The question is at which pressure the longitudinal speed of sound of NaF (rock salt) reaches 6.23 km/s, within 0.03 km/s, and PBEsol calculations in VASP are used to find it. The calculations can only be done at 0, 1.5, 3, 4.5 and 6 GPa, not at values in between.

The first run, at 1.5 GPa, gives 5.94 km/s.

This falls short of the target, but one point alone does not tell the direction, so the next run is at 3 GPa. It gives 6.14 km/s.

Continuing in the same direction to 6 GPa, since the previous step did not go far enough, gives 6.47 km/s.

A linear estimate from the last two results points to roughly 3.8 GPa. Running at 4.5 GPa, the nearest setting to that, gives 6.31 km/s.

The search ends without a match. Between 3 GPa and 4.5 GPa, two adjacent settings, the result passes through 6.23 km/s, but neither falls within the tolerance. The nearer of the two is 4.5 GPa, giving 6.31 km/s, and a linear estimate places the target near 3.8 GPa.